### Hunting for a particular minimum direct gap among crystals of space group R3m

We look for a crystal with a minimum direct gap of 1.79 eV, within 0.10 eV, among 15 crystals of space group R3m, calculating one candidate after another with PBE in VASP.

The table that follows sets out the formation energy for each candidate, taken from earlier calculations.

<table>
<tr><th>candidate</th><th>formation energy (eV/atom)</th></tr>
<tr><td>ZnAlGaO4</td><td>−2.024</td></tr>
<tr><td>SrMgTeSe</td><td>−1.402</td></tr>
<tr><td>ScGaIn3N5</td><td>−0.305</td></tr>
<tr><td>ZnBeTeSe</td><td>−0.554</td></tr>
<tr><td>Zn4SnTeSe4</td><td>−0.416</td></tr>
<tr><td>ZnCd3HgTe5</td><td>−0.387</td></tr>
<tr><td>Si2GeSnO8</td><td>−2.044</td></tr>
<tr><td>ZnAlTlO4</td><td>−1.673</td></tr>
<tr><td>HfSnPb2O6</td><td>−1.999</td></tr>
<tr><td>Hf2SiGeO8</td><td>−2.785</td></tr>
<tr><td>ZnSn3Te3Se</td><td>−0.235</td></tr>
<tr><td>Sc2AlGaN4</td><td>−1.200</td></tr>
<tr><td>Mg4Zn3O7</td><td>−2.114</td></tr>
<tr><td>Nb2MnCoSb2</td><td>−0.321</td></tr>
<tr><td>LuAgPF</td><td>−1.547</td></tr>
</table>

The choice is guided by what earlier results show for crystals of space group R3m: those with a higher formation energy mostly have a smaller minimum direct gap.

The first candidate is ZnBeTeSe, with a minimum direct gap of 1.39 eV. Since the value is below the target, a crystal with a lower formation energy comes next. SrMgTeSe, whose formation energy is −1.402 eV/atom, yields 1.76 eV. That settles it: this is the crystal that meets the target of 1.79 eV.